### Which of the films with (110) faces has the electron affinity we need

To find which of 9 films with (110) faces has an electron affinity within 0.10 eV of 4.58 eV, I calculated the candidates in turn with PBEsol, using Quantum ESPRESSO.

Here is the band gap for each candidate, taken from earlier calculations:

| candidate | crystal structure | film | band gap (eV) |
|---|---|---|---|
| LiZnN(110) | half-Heusler | 10.3 Å | 0.6 |
| LiF(110) | rock salt | 21.3 Å | 6.2 |
| SiGe(110) | zinc blende | 17.7 Å, H-capped | 0.7 |
| NaTlGeF6(110) | F-43m | 11.7 Å | 5.2 |
| SiC(110) | zinc blende | 4.6 Å, H-capped | 2.6 |
| Li2S(110) | antifluorite | 8.0 Å | 3.6 |
| Pb2TeSe(110) | Pmc2_1 | 9.5 Å | 0.4 |
| BN(110) | zinc blende | 14.0 Å | 2.4 |
| BPC2(110) | P222_1 | 5.7 Å | 0.2 |

The choice was guided by earlier results on films with (110) faces: those with a larger band gap mostly have a smaller electron affinity.

I started with SiC(110), whose electron affinity came out at 2.68 eV. Too low. Next I took BPC2(110), whose band gap is smaller (0.2 eV), and got 4.60 eV. So this one fits, and I did not need to look further.